**Choosing the biaxial strain in the (110) plane that gives TiCu (P4/nmm) a target Fermi velocity**

Suppose we need TiCu (P4/nmm) with a Fermi velocity of 3.916 ×10⁵ m/s, within 0.006 ×10⁵ m/s. Which biaxial strain in the (110) plane achieves this? Calculations with PBE in FLEUR will tell. Structural relaxation was not part of these runs: it had been done before with PBEsol. Calculations are available only at the following settings: -3.6, -2.4, -1.2 and 0 %.

The first run, at 0 %, gives 3.902 ×10⁵ m/s. Since the opening run sat at an end of the available settings and fell short of the target, the search can move in one direction only. The next candidate is -2.4 %, which yields 3.988 ×10⁵ m/s. Now the target is bracketed by -2.4 % and 0 %. A run at -1.2 % yields 3.916 ×10⁵ m/s. Here the result meets the target within the tolerance, and the search is complete after three runs.